### Finding the biaxial strain in the (0001) plane that gives RbC8 (P6/mmm) the wanted in-plane stress

I wanted to find the biaxial strain in the (0001) plane at which RbC8 (P6/mmm) had an in-plane stress of -7.369 GPa, to within 1.000 GPa, and ran PBEsol calculations in GPAW to find it. Only the settings -2, -1, +1 and +2 % were available for runs, so I could not check anything in between.

Starting at -2 %, I got -14.844 GPa. With the result too low, I used the fact that more stretching needs more tensile stress to pick the side of the next step. -1 % gave -6.928 GPa. Since that was close enough to -7.369 GPa, no further runs were needed.